Search over biaxial strain in the (11-20) plane for a target maximum zone-centre phonon frequency without LO shift of AlGa2As2P (P3m1)

I wanted to find the biaxial strain in the (11-20) plane at which the maximum zone-centre phonon frequency without LO shift of AlGa2As2P (P3m1) reaches 424 cm⁻¹, within 1 cm⁻¹, using PBEsol calculations in the unnamed plane-wave code. I can only run calculations at the following settings: -1.5, -0.75, 0, +0.75 and +1.5 %.

Starting point: 0 %, result 412 cm⁻¹.

With the value too low and only one run done, I chose -1.5 % as a probe. It gave 425 cm⁻¹. The result lies within the tolerance of the target, so no further runs are needed.